Here 9 sheets that contain arsenic are screened for an electron affinity of 4.08 eV, with a tolerance of 0.03 eV, by calculating one candidate after the other with PBE0@PBE in GPAW. The geometries used here come from an earlier relaxation with PBE. The candidates and their band gaps, as obtained in earlier calculations, are as follows:

```json
[
  {"candidate": "Si5GeAs3P3", "band gap (eV)": 3.048},
  {"candidate": "As2S3", "band gap (eV)": 2.390},
  {"candidate": "Ge2AsP", "band gap (eV)": 2.765},
  {"candidate": "As2Se3", "band gap (eV)": 1.826},
  {"candidate": "Bi2As4Te3Se6", "band gap (eV)": 1.727},
  {"candidate": "SiGeAsP", "band gap (eV)": 2.920},
  {"candidate": "BiAsTe2Se", "band gap (eV)": 1.532},
  {"candidate": "As2Te3", "band gap (eV)": 1.526},
  {"candidate": "SiGe5As3P3", "band gap (eV)": 2.799}
]
```

In earlier results for sheets that contain arsenic, those with a larger band gap have mostly had a smaller electron affinity, and this guides the choice here.

First up is SiGe5As3P3, with a result of 3.31 eV. That is too low, so the next candidate should have a band gap that is smaller: Bi2As4Te3Se6, with 1.727 eV. It gives 4.43 eV. The result is too high, so a crystal whose band gap is larger comes next. That is As2Se3 (1.826 eV), which gives 4.06 eV. That matches the target of 4.08 eV, and the search ends after three runs.